For WSnO5 (Pmn2_1), the biaxial strain in the (001) plane is sought at which the minimum direct gap equals 1.23 eV within a tolerance of 0.01 eV. The calculations use PBE in GPAW 26.7.0. At settings other than -3, -2, -1 and 0 %, no runs could be done.

The search begins at 0 %, where the result is 1.26 eV. The value from the first run is too high, and that run used the extreme setting. Accordingly, the search continues on the one remaining side with -2 %, which gives 1.17 eV.

A straight line through the last two runs reaches the target at about -0.7 %. The nearest available setting is -1 %, which gives 1.23 eV. This result is close enough to the target of 1.23 eV, so the search stops here, after three runs in total.